Search for the biaxial strain in the (001) plane that gives Bi2Sb2Te3Se3 (Cm) the wanted in-plane stress

Calculations with PET-MAD-S 1.6+D3(BJ) (UPET) were used to establish which biaxial strain in the (001) plane brings the in-plane stress of Bi2Sb2Te3Se3 (Cm) to 0.8 GPa, with a tolerance of 0.1 GPa. At -3, -1.5, +1.5 and +3 %, and at no other setting, runs could be performed.

The search begins at -1.5 %, where the result is -0.7 GPa.

Given that more stretching needs more tensile stress, and that the value so far is too low, the next setting is +1.5 %. It gives 0.6 GPa.

The last step went in the right direction but not far enough, so the next run is at +3 %, which gives 1.2 GPa.

Between the adjacent settings +1.5 % and +3 % the results enclose 0.8 GPa without either lying within the tolerance. A linear estimate between them gives about +2.0 %. The closest of the computed results is 0.6 GPa, obtained for +1.5 %.